Which of 13 germanium vacancies has a defect formation energy of 9.986 eV, within 0.400 eV? The defect formation energy is calculated with PBE in VASP, one candidate at a time. The table below lists the outward shift of the neighbours of every candidate, taken from earlier calculations.

```
candidate	crystal structure	defect	mean outward shift of neighbours (Å)
Si3Ge4Sn	R3m	Ge vacancy (site 4 of 4), cell of 31 atoms	-0.3
Si5Ge2	R-3m	Ge vacancy (next to 1 Ge and 3 Si), cell of 41 atoms	-0.3
SiGe2Sn	P3m1	Ge vacancy (site 2 of 4), cell of 31 atoms	-0.3
Ge3SnO8	Cmmm	Ge vacancy (site 1 of 2), cell of 23 atoms	0.1
Si4Ge6SnPb	Pm	Ge vacancy (site 6 of 6), cell of 23 atoms	-0.3
SnGeSiC	P3m1	Ge vacancy, cell of 35 atoms	-0.3
Cs2TiGe3O9	P6_3/m	Ge vacancy, cell of 29 atoms	0.3
GeSiC2	R3m	Ge vacancy, cell of 27 atoms	0.2
Si2GeN4	R3m	Ge vacancy (4-fold site), cell of 27 atoms	0.1
MgGeSeS	R3m	Ge vacancy, cell of 27 atoms	0.1
LaAlGe	I4_1md	Ge vacancy, cell of 29 atoms	-0.3
Zn2GeSnO6	R3	Ge vacancy, cell of 39 atoms	0.2
SiGe5N8	Pm	Ge vacancy (site 3 of 5), cell of 27 atoms	0.0
```

In germanium vacancies, as earlier results show, the defect formation energy is mostly higher where the outward shift of the neighbours is larger. This points to which candidate to take.

Our first choice is the Ge vacancy in Si2GeN4, and its defect formation energy is 7.653 eV.

This is too low, so the next candidate should have a larger outward shift of the neighbours: the Ge vacancy in GeSiC2, with 0.2 Å. It gives 4.012 eV.

This runs against the rule of thumb: the Ge vacancy in GeSiC2 takes us further from the target. Other factors besides the outward shift of the neighbours play a part, so the search goes on. Since the value is too low, we choose the Ge vacancy in Cs2TiGe3O9, whose outward shift of the neighbours is larger, at 0.3 Å. Its result is 10.183 eV.

The search is therefore complete after three runs, and this crystal is the answer.